Search over strain along [11-20] under uniaxial stress for a target maximum zone-centre phonon frequency without LO shift of HfNbN2 (P-6m2)

For HfNbN2 (P-6m2), the strain along [11-20] under uniaxial stress is varied until the maximum zone-centre phonon frequency without LO shift is within 0.50 cm⁻¹ of 600.81 cm⁻¹. All runs use SevenNet-0 in SevenNet. Calculations are available only at -1, 0, +1 and +2 %.

The search starts at 0 %, which gives 603.62 cm⁻¹.

Too high. To find the direction, the next run is made at -1 %, giving 607.31 cm⁻¹.

From the last two points, a straight line predicts the target at about +0.8 %. Running at +1 %, the nearest available value, gives 600.52 cm⁻¹.

That lies within the tolerance, so no further runs are made.